## Results of the longitudinal speed of sound search over crystals that contain zinc

To find which of 14 crystals that contain zinc reaches a longitudinal speed of sound of 5.35 km/s (within 0.10 km/s), I calculated candidates one after the other using PET-OMAD-S in UPET. From calculations done before, the volume per atom of each candidate is as follows:

| candidate | structure | volume per atom (Å³) |
|---|---|---|
| ZnPbTe2 | R-3m | 27.5 |
| Zn6CdHgS8 | P3m1 | 20.6 |
| Li4MgZn3As4 | P-43m | 17.6 |
| ZnS | rock salt | 15.8 |
| Zn4BeS5 | I-4m2 | 18.1 |
| ZnBeTeSe | I-4m2 | 22.2 |
| SrZn3Cu2 | P6/mmm | 16.7 |
| Zn2InAgSe4 | I-42m | 24.7 |
| ZnCd3Hg2Se5S | P3m1 | 26.8 |
| Sr2Zn4InTl | R-3m | 22.1 |
| ZnPdF6 | R-3 | 12.3 |
| Ti6ZnSn | P-6m2 | 16.6 |
| Zn3CdTe3Se | R3m | 28.0 |
| ZnBeS2 | R3m | 16.7 |

The guide here was a trend from earlier results for crystals that contain zinc, in which a larger volume per atom mostly comes with a lower longitudinal speed of sound.

Starting with Ti6ZnSn, I got a longitudinal speed of sound of 5.86 km/s.

Since the result was too high, I moved to a crystal with a larger volume per atom, Zn4BeS5 (18.1 Å³), and got 5.74 km/s.

A straight line through the last two results puts the target at a volume per atom of about 23.0 Å³. Of the candidates left, ZnBeTeSe comes nearest (22.2 Å³), and it gave 4.44 km/s.

Going by a straight line through the last two results, a volume per atom of about 19.3 Å³ should hit the target. That made Zn6CdHgS8, with 20.6 Å³, the next choice, and it gave 4.68 km/s.

The search has come to an end without a match. Going by the results so far and the rule that guided the search, the crystal we want should have a volume per atom between 18.1 Å³ and 20.6 Å³, but none of the untried candidates falls in that range. The closest I got was Zn4BeS5, at 5.74 km/s.